Which of 15 crystals of two elements has a volume per atom of 22.371 Å³, within 0.800 Å³? We calculate the volume per atom one candidate at a time with r2SCAN+D3(BJ) in VASP 6.6.1. The table below lists the known mean atomic mass of each candidate.

```
candidate             mean atomic mass (u)
PbP (P-3m1)                          119.1
TiS2 (R-3m)                           37.3
CdSe (P3_221)                         95.7
HgBr (I4/mmm)                        140.2
PdTe2 (CdI2 type)                    120.5
TeI4 (I4_1/amd)                      127.0
ZrS2 (P6_3/mmc)                       51.8
NiO2 (CdI2 type)                      30.2
HgS (Pnma)                           116.3
SiGe11 (P3m1)                         68.9
LaI2 (I4/mmm)                        130.9
SnO (P4/nmm)                          67.4
Mg2Sn (antifluorite)                  55.8
ZnTe (R-3m)                           96.5
GaSe (P-6m2)                          74.3
```

We let earlier results guide the choice: for crystals of two elements, the volume per atom is mostly larger where the mean atomic mass is higher.

A first calculation for GaSe yields 24.536 Å³. Too high, so we turn to a lower mean atomic mass and pick SnO (67.4 u). The result is 17.228 Å³. A linear estimate from the last two results suggests a mean atomic mass of roughly 72.3 u. The closest remaining candidate is SiGe11 (68.9 u), which yields 22.364 Å³. This meets the target 22.371 Å³, so this crystal is the one we look for. The search ends after three runs.